Finding a crystal with a target formation energy among crystals that contain lead

The task: find, among 14 crystals that contain lead, a crystal whose formation energy comes within 0.10 eV/atom of -1.38 eV/atom. VASP 6.6.1 computes one candidate after the other with PBEsol. The mean atomic mass of every candidate is already known, as the table below lists.

| candidate | structure | mean atomic mass (u) |
|---|---|---|
| SrCa3Ti2Pb2O12 | P-4 | 45.5 |
| Si4Sn3Pb5 | P3m1 | 125.4 |
| Cs2ZnPbBr6 | P4/mmm | 101.8 |
| HgPb2TeS2 | P3m1 | 134.5 |
| HgPbSe | P4/nmm | 162.3 |
| Ni3Pb2 | R-3m | 118.1 |
| CsPbCl3 | Amm2 | 89.3 |
| LiPbN | P4_2/mmc | 76.0 |
| Cs2CdPbBr3Cl3 | Pmmm | 93.1 |
| TiNbPb2O6 | Pmm2 | 65.1 |
| Li4Ti2SiPbO10 | P-4m2 | 28.8 |
| SrHf2PbO6 | P4_2/mcm | 74.8 |
| Ba2SnPbSe6 | P4/mmm | 107.4 |
| LaFe2PbO6 | R32 | 55.4 |

Among crystals that contain lead, a higher mean atomic mass mostly goes with a higher formation energy, according to earlier results. The search uses this to pick its next candidate.

First up is Li4Ti2SiPbO10, yielding -2.39 eV/atom. To raise the value, we try TiNbPb2O6, with a mean atomic mass of 65.1 u, which is higher. It returns -2.27 eV/atom. Too low. We turn to Cs2CdPbBr3Cl3, whose mean atomic mass is higher at 93.1 u, and obtain -1.46 eV/atom. That matches the target of -1.38 eV/atom, and the search ends after three runs.